# On the dependence of the effective hole mass of MoSeS (Cm) on biaxial strain in the (100) plane

At which biaxial strain in the (100) plane does the effective hole mass of MoSeS (Cm) reach 0.75 mₑ, within 0.01 mₑ? Calculations with PBE+D3(BJ) in VASP 6.6.1 are used to answer this. Calculations are available at 0, +0.5, +1 and +1.5 % and at no other settings.

We begin at +1 %, where the calculation yields 0.78 mₑ. The value exceeds the target, but one run alone does not reveal which way the setting should change. A second run at +1.5 % gives 0.76 mₑ. That is close enough to the target of 0.75 mₑ, so no further run is needed.